The aim is to find the strain along [001] under uniaxial stress that brings the band gap of Ge2Se3S (C2) to 2.612 eV, to within 0.005 eV. Each run is a calculation with HSE06@PBE in GPAW 26.7.0. The geometries come from an earlier relaxation with PBE. Calculations are available only at -1.6, -0.8, 0, +0.8 and +1.6 %.

Starting at -1.6 %, the result is 2.561 eV.
At the first setting, which lies at the edge of the range, the value was too low. The search continues on the only side left, with -0.8 %, and the result is 2.588 eV.
The last two runs, joined by a straight line, point to about -0.09 %. The nearest setting on offer is 0 %. It gives 2.613 eV.
Since the value is now within the tolerance, no further runs are needed. The search took three runs in all.